Locating the wanted maximum zone-centre phonon frequency without LO shift among crystals that contain bromine

Which of 14 crystals that contain bromine has a maximum zone-centre phonon frequency without LO shift of 110.0 cm⁻¹, within 10.0 cm⁻¹? Candidates are calculated one at a time with optB88-vdW in CP2K. From earlier calculations, the candidates have the following values of mean nearest-neighbour distance:

| candidate | structure | mean nearest-neighbour distance (Å) |
|---|---|---|
| Li2BrCl | P3m1 | 2.41 |
| Au2BrCl | P3m1 | 2.44 |
| Ca2AsBr | P-6m2 | 2.93 |
| CsSnI2Br | Pmmm | 3.30 |
| Cs2InAgBr6 | Fm-3m | 2.98 |
| Cs2PdBr3Cl | Amm2 | 2.75 |
| Pb3I5Br | P3m1 | 3.26 |
| InSnPBr | R3m | 2.89 |
| LiCuBrCl | P3m1 | 2.40 |
| Pt2BrN | P-4m2 | 2.20 |
| Ge3I4Br2 | P-3m1 | 3.01 |
| BiSbBr6 | R3 | 2.88 |
| CsRbIBr | P4/mmm | 3.64 |
| CsGeI2Br | Pmmm | 3.15 |

Earlier results for crystals that contain bromine indicate that those with a larger mean nearest-neighbour distance mostly have a lower maximum zone-centre phonon frequency without LO shift, and the search uses this.

First, Cs2InAgBr6 is calculated. Its maximum zone-centre phonon frequency without LO shift is 166.0 cm⁻¹.

Since the value is too high, the next candidate is CsGeI2Br, whose mean nearest-neighbour distance is larger (3.15 Å). Result: 132.5 cm⁻¹.

Linear estimate: mean nearest-neighbour distance of about 3.26 Å. Nearest remaining candidate: Pb3I5Br (3.26 Å), giving 124.9 cm⁻¹.

A straight line through the last two results puts the target at a mean nearest-neighbour distance of about 3.48 Å. Of the remaining candidates, CsRbIBr comes nearest (3.64 Å) and gives 94.0 cm⁻¹.

The linear estimate from the last two results is a mean nearest-neighbour distance of about 3.44 Å. The closest candidate left is CsSnI2Br, at 3.30 Å, which gives 110.5 cm⁻¹.

The search stops here, since this crystal matches 110.0 cm⁻¹.